Let me now determine at which share of N replaced by C the gap between filled and empty levels of Ti3Sn3N8 (P-6) equals 0.048 eV to within 0.070 eV. I calculate it with PBE, running the unnamed code. For this question I work with the settings 0, 4.17, 6.25 and 12.5 % only, because those are the ones at which a run can be done.

The first run, at 4.17 %, gives 0.484 eV. The result lies above the target, and a second run is needed to find the direction. At 12.5 % it comes out at 0.000 eV. That meets the target 0.048 eV within the tolerance, and I stop. Interpolated between the runs, the setting for exactly 0.048 eV comes to about 11.67 %.